**Dependence of the minimum direct gap of Ba2LaTaO6 (C2/m) on the pressure and search for a target value**

Runs at different values of the pressure were performed with HLE17 in VASP 6.6.1 in order to bring the minimum direct gap of Ba2LaTaO6 (C2/m) to 3.616 eV, within 0.020 eV. All calculations were performed on structures previously relaxed with HSE06. The set of settings for which runs are possible is limited to 0, 2.5, 5 and 10 GPa.

The first calculation, at 0 GPa, gives 3.495 eV. With the first run placed at the extreme setting and its value too low, all remaining candidates lay on one side. Of these, 2.5 GPa was calculated next and yielded 3.626 eV. This result meets the target within the tolerance. The search was accordingly concluded, two runs having been made in all. Interpolating between the results, a value of exactly 3.616 eV corresponds to a setting of approximately 2.31 GPa.